For Ga2AsP (P3m1), which biaxial strain in the (0001) plane gives a band gap of 1.729 eV within 0.040 eV? Calculations with GLLB-SC in GPAW 26.7.0 decide. Structures: relaxed with r2SCAN before these calculations. Runs can be made only at 0, +1.5, +3 and +4.5 %.

First run, at +3 %: 1.188 eV.

The value is too low. One run does not give the direction, so a second run follows at 0 %: 1.745 eV.

This is close enough to the target, and the search ends here after two runs.